This section determines, by PBE calculations in VASP, the shear strain between [1-100] and [0001] that brings the minimum direct gap of LiNbO3 (R3c) to 3.40 eV within 0.01 eV. Only the settings 0, +2.25, +4.5 and +6.75 % can be computed.

The search begins at 0 %, where the value obtained is 3.56 eV. With +2.25 %, the next run gives 3.46 eV. This setting was chosen because the first run, made at the outermost available setting, gave a value above the target, which leaves settings on one side only. A straight line through the last two runs reaches the target at about +3.6 %. The nearest available setting is +4.5 %, which gives 3.40 eV. The value at +4.5 %, 3.40 eV, satisfies the target of 3.40 eV.